The aim here is to find the pressure at which the change in volume per atom of Co2Ge (P6_3/mmc) reaches -1.392 % within 0.200 %, using PET-MAD-S 1.6 calculations in UPET. Runs are available at 2, 4, 6 and 8 GPa and at no other settings, which means the setting in question can only be one of these.

The search begins at 2 GPa, where the result is -1.018 %. The first run sat at one end of the available settings, and its value came out too high. That left settings on one side only, so the search moved to 4 GPa, which gave -1.974 %. Here the search stops short of success: the target -1.392 % lies between the results for 2 GPa and 4 GPa, with no setting in between, and neither result is within the tolerance. The closer one is 2 GPa, at -1.018 %, and linear interpolation suggests about 2.8 GPa.